## The strain along [11-20] under uniaxial stress that gives Li2TaNbO6 (R-3) a chosen mean nearest-neighbour distance

For Li2TaNbO6 (R-3), the mean nearest-neighbour distance depends on strain along [11-20] under uniaxial stress. The aim is a value of 1.9867 Å, within 0.0020 Å. The calculations are done with PBE in VASP. The settings at which a calculation may be performed are restricted to -3, -1.5, 0, +1.5 and +3 %.

The first result is 2.0021 Å. It comes from the run at +3 %. So far the result was too high. It is known that stretching a crystal usually moves its atoms apart. That pointed to 0 % as the next setting. The run gave 1.9982 Å. The direction was right. The step was too short. So −1.5 % is next, and it gives 1.9860 Å. The target is 1.9867 Å, and this is within the tolerance. We stop here.